r2SCAN+D4 calculations in the unnamed plane-wave code locate the pressure that gives H4CSN2 (Pnma) a lattice parameter b of 7.95 Å, within 0.03 Å. The available runs cover 0, 1.5, 3 and 4.5 GPa and no settings in between.

A first calculation at 1.5 GPa returns 8.21 Å. The current result is too high, and pressure usually shortens the lattice parameters. The search therefore tries 3 GPa next and obtains 8.05 Å. A linear estimate from the last two results points to roughly 3.9 GPa, so the next run goes to 4.5 GPa, the closest available setting, and returns 7.93 Å. That meets the target of 7.95 Å within the tolerance, and the search stops.